Here the lattice parameter c of SrCaO2 (R-3m) should come out at 17.0774 Å, within 0.0200 Å. The unknown is the pressure. We search for it with PBE runs in the unnamed code. Calculations can be run at 0, 2, 4 and 6 GPa, and at no other setting.

At 0 GPa, the starting point, the value is 17.4038 Å.

So far the value is too high. Since pressure usually shortens the lattice parameters, the search moves to 2 GPa. The result is 17.2889 Å.

On a straight line through the last two results, the target lies at about 5.7 GPa. At 6 GPa, the nearest available setting, we get 17.0882 Å.

That is close enough to 17.0774 Å. The search stops after three runs.